The task is to find the biaxial strain in the (001) plane that brings the volume per atom of MnFe7B4 (Cmm2) to 8.78 Å³. A deviation of up to 0.02 Å³ is accepted. We use MACE-MPA-0 in MACE 0.3.16. We can compute results at -1.2, 0, +1.2 and +2.4 %, and at no other setting.

The first run, at 0 %, gives 8.95 Å³. The value so far is too high. It is known that stretching a crystal usually gives it more volume. The next run therefore used -1.2 % and gave 8.79 Å³. This meets the target of 8.78 Å³ within the tolerance. The search ends after two runs.